We want to find the strain along [0001] under uniaxial stress at which Ti4AlCoN2 (P-6m2) has a mean nearest-neighbour distance of 2.2467 Å, to within 0.0020 Å. The calculations use r2SCAN in GPAW. In this set of calculations, runs are possible at -3, -1.5, 0, +1.5 and +3 % and nowhere in between.

At 0 %, the first result is 2.2310 Å. So far the result is too low. We know that stretching a crystal usually moves its atoms apart. That points us to +3 %, and this run gives 2.2477 Å. This is within the tolerance, and no further runs are needed.